At which pressure does the density of LaB2ClO4 (P-1) come to 4.097 g/cm³, within 0.030 g/cm³? This is determined with MACE-MPA-0 in MACE. Calculations are available for 0, 4, 8 and 12 GPa only.

A first run at 12 GPa gives 4.468 g/cm³. It is known that pressure raises the density. As the current value is too high, 8 GPa is run next and gives 4.302 g/cm³. A straight line through the last two runs reaches the target at about 3.1 GPa. The nearest available setting, 4 GPa, gives 4.100 g/cm³. This result lies within the tolerance, so no further runs are made.